Which of 13 crystals of space group Cm that contain selenium has a formation energy of -0.26 eV/atom, within 0.05 eV/atom? The formation energy is calculated for one candidate at a time with vdW-DF-C09 in SIESTA 5.4.2.

Known values of mean atomic mass for the candidates:

<table>
<tr><th>candidate</th><th>mean atomic mass (u)</th></tr>
<tr><td>MgZnCd2Se4</td><td>79</td></tr>
<tr><td>Cd2SeS</td><td>84</td></tr>
<tr><td>Bi2Sb2Te3Se3</td><td>128</td></tr>
<tr><td>GaSb3Te2SeS3</td><td>87</td></tr>
<tr><td>GaSb3Te2Se4</td><td>101</td></tr>
<tr><td>Zr2TeSe2S</td><td>83</td></tr>
<tr><td>Sb4Te5Se</td><td>120</td></tr>
<tr><td>Mg2SeS</td><td>40</td></tr>
<tr><td>Zn2SeS</td><td>60</td></tr>
<tr><td>Ti2TeSe2S</td><td>69</td></tr>
<tr><td>ZrHf2TeSeS4</td><td>87</td></tr>
<tr><td>GaSb3Te2Se2S2</td><td>91</td></tr>
<tr><td>Cd4HgSe5</td><td>105</td></tr>
</table>

Among crystals of space group Cm that contain selenium, a higher mean atomic mass mostly goes with a higher formation energy, according to earlier results. The search uses this.

For Zr2TeSe2S, the first candidate, the formation energy comes out as -1.41 eV/atom. Too low. The next choice is Bi2Sb2Te3Se3, whose mean atomic mass is higher at 128 u. It yields -0.24 eV/atom. This crystal meets the criterion, so no further candidates are checked.